At which strain along [0001] under uniaxial stress does the birefringence of SiO2 (P6_522) come to 0.011, within 0.001? Calculations with PBEsol in VASP 6.6.1 answer this. Results are available for -0.75, 0, +0.75 and +1.5 %, and nowhere in between.

First, at 0 %: 0.005. Too low so far. A single point cannot tell which way the value moves, so another run is made at +1.5 %, giving 0.011. That result is close enough to 0.011, and the search stops after two runs.